The task is to pick, from 15 crystals of three elements, one with a longitudinal speed of sound of 3.991 km/s, allowing 0.100 km/s either way. The longitudinal speed of sound of each candidate is calculated with PBEsol in the unnamed code, one at a time.

Earlier calculations already give the mean nearest-neighbour distance of each candidate, as listed in the following table.

| candidate | structure | mean nearest-neighbour distance (Å) |
|---|---|---|
| Al7Sb6As | R3m | 2.618 |
| Ga5InSb6 | P3m1 | 2.666 |
| Zr2InC | P6_3/mmc | 2.500 |
| NiPt3As8 | R-3 | 2.415 |
| LaYAl6 | P-6m2 | 2.848 |
| YPtBi | half-Heusler | 2.879 |
| In2GeTe | I-42d | 2.688 |
| TiWN | I4_1md | 2.067 |
| WMoC | Pmn2_1 | 2.096 |
| Mn2Sb2O7 | Fd-3m | 1.974 |
| Nb5Cr4W | P4/mmm | 2.669 |
| TiAlCu2 | P4/mmm | 2.564 |
| AlCuPt2 | P3m1 | 2.556 |
| NbWC | P4/nmm | 2.094 |
| Ga5In3Sb8 | I-4m2 | 2.688 |

Among crystals of three elements, earlier results show that the longitudinal speed of sound is mostly lower when the mean nearest-neighbour distance is larger. This guided which candidate we tried. We begin the search with In2GeTe and obtain a longitudinal speed of sound of 3.487 km/s. Since we are below the target, we look for a smaller mean nearest-neighbour distance. For TiAlCu2 it is 2.564 Å, and the result is 5.994 km/s. If the result changes linearly with the mean nearest-neighbour distance through the last two points, the target lies at about 2.663 Å. We therefore take Ga5InSb6, whose mean nearest-neighbour distance of 2.666 Å is the closest left, and get 3.929 km/s. This crystal is therefore the one we set out to find, with 3.991 km/s as the target, and no further candidates needed checking.